## Sifting through crystals that contain aluminium for a given minimum direct gap

The search here runs through 13 crystals that contain aluminium, looking for a minimum direct gap of 2.74 eV within 0.10 eV. Each candidate is calculated in turn with PBE0@PBE, using GPAW 26.7.0. Structural relaxation was done beforehand, with PBEsol. Already on hand for all candidates is the mean atomic mass, given below.

```
candidate   structure  mean atomic mass (u)
AlBP2             R3m                    25
AlBN2             R3m                    16
Al2AsP            R3m                    40
La3AlO6          P3m1                    54
AlInO3            R32                    38
Al2InAsP2        Imm2                    51
AlBPN             R3m                    21
AlAgS2           P3m1                    50
AlGa3In2P6         Cm                    54
CdAl2O4        spinel                    33
MgAl4GeN6          Cm                    24
Al4As3P          Pmm2                    45
Ga3AlN4         P-43m                    37
```

Among crystals that contain aluminium, a higher mean atomic mass has mostly gone together with a smaller minimum direct gap in earlier results, and that pattern guides the search.

First up is AlInO3, with a result of 5.24 eV. Above the target, then. Next in line is AlGa3In2P6, chosen for its higher mean atomic mass of 54 u, and it gives 2.69 eV. This is the crystal the search was looking for, found after two runs.